Aim: the share of Si replaced by Hf that brings the band gap of Si2GeN4 (P2_1/m) to 3.3 eV, within 0.2 eV. Method: PBEsol in GPAW. The protocol allows runs at 0, 25, 50, 75 and 100 % and at no other settings.

At 75 %, the first calculation yields 1.9 eV.

Too low so far. Since a single point does not tell me the direction, I run at 100 % as well and obtain 1.5 eV.

I reverse the direction and run at 25 %. It yields 2.7 eV.

The last step went the right way, but not far enough. I go on to 0 % and obtain 3.7 eV.

I stop here with no setting inside the tolerance. The results for the adjacent settings 0 % and 25 % lie on either side of 3.3 eV. Of these, 0 % comes closer, at 3.7 eV. Interpolating linearly between them, I would expect the target at about 10 %.